Given 12 crystals of two elements, we look for one whose density equals 10.1 g/cm³ within 0.3 g/cm³, calculating candidates one by one with PBE in VASP. Each candidate's mean atomic mass, known in advance, is given below.

| candidate | mean atomic mass (u) |
|---|---|
| In7O (P-3m1) | 102.5 |
| AlC (Cmcm) | 19.5 |
| Ca3C (Cu3Au type) | 33.1 |
| Ag2Pb (P4/nmm) | 141.0 |
| NbAs (P3m1) | 83.9 |
| LiSe2 (fluorite) | 55.0 |
| Cs2Y (P6/mmm) | 118.2 |
| CdF2 (P-1) | 50.1 |
| Hf6F (P1) | 155.7 |
| BeTe (Pbca) | 68.3 |
| Li3Os (P6/mmm) | 52.8 |
| TaBr5 (P6/mmm) | 96.7 |

Among crystals of two elements, a higher mean atomic mass mostly goes with a higher density, according to earlier results. The search uses this rule.

The first run concerns In7O and gives 6.9 g/cm³. The result is below target, so a higher mean atomic mass is called for. Ag2Pb has 141.0 u and comes out at 10.3 g/cm³. The result meets the target of 10.1 g/cm³, so this is the crystal that was looked for.